**Screening crystals that contain copper by mean nearest-neighbour distance**

The aim is to find, among 13 crystals that contain copper, a crystal whose mean nearest-neighbour distance is 2.6802 Å within 0.0200 Å. We calculate one candidate after another, using PBEsol in SIESTA. Each candidate comes with a known mean atomic mass, as listed below.

| candidate | structure | mean atomic mass (u) |
|---|---|---|
| TiAl2Cu | P4/mmm | 41.3 |
| CuPt3 | Pmmm | 162.2 |
| Cu12Sn3Sb | Pmm2 | 77.5 |
| NaCu4S4 | P-3m1 | 45.0 |
| LiCu5 | P6/mmm | 54.1 |
| Cu2Ag2TeSe | P4mm | 91.6 |
| InCuSeS | Pmm2 | 72.3 |
| Ni2CuSn | Heusler | 74.9 |
| K2CuSbBr6 | Fm-3m | 74.3 |
| NiCuSe2 | P3m1 | 70.0 |
| Ni3Cu3Sn2 | R-3m | 75.5 |
| CuSn4 | I4/mmm | 107.7 |
| InCuSnO4 | Pmc2_1 | 51.6 |

For crystals that contain copper, earlier results suggest that the mean nearest-neighbour distance is mostly larger where the mean atomic mass is higher. We let this guide the search.

Ni2CuSn goes first, with a mean nearest-neighbour distance of 2.5645 Å.

The result is below the target, so we pick a crystal with a higher mean atomic mass. Cu2Ag2TeSe, at 91.6 u, gives 2.6698 Å.

With this result inside the tolerance, the search has found its crystal after two runs.